**Pressure required for a chosen volume per atom in PbTiO3 (cubic perovskite)**

Using Quantum ESPRESSO 7.5 at the PBE level, we searched for the pressure giving PbTiO3 (cubic perovskite) a volume per atom of 11.6 Å³, within 0.1 Å³. Only 0, 4, 8, 12 and 16 GPa can be used as settings for the runs.

Starting at 0 GPa, we obtain 12.5 Å³. Because pressure lowers the volume per atom, a result that is too high calls for a move towards 8 GPa. That run gives 12.0 Å³. Linearly, the target should lie near 14.4 GPa. The closest setting available is 16 GPa, and it gives 11.6 Å³. Close enough to 11.6 Å³, so the search is complete.